**Finding the biaxial strain in the (100) plane that gives SrRuO3 (I4/mcm) the wanted mean nearest-neighbour distance**

Problem: at which biaxial strain in the (100) plane does the mean nearest-neighbour distance of SrRuO3 (I4/mcm) reach 2.099 Å, to within 0.001 Å? We answer this with PBE calculations in VASP. Keep in mind that calculations are available only at -2.4, -1.6, -0.8 and 0 %, so the answer has to be one of these settings.

At -2.4 %, the first calculation yields 2.090 Å. So far the result is too low. Recall that stretching a crystal usually moves its atoms apart. Following that, we try -1.6 % next and obtain 2.099 Å. That is within the tolerance, which ends the search after two runs.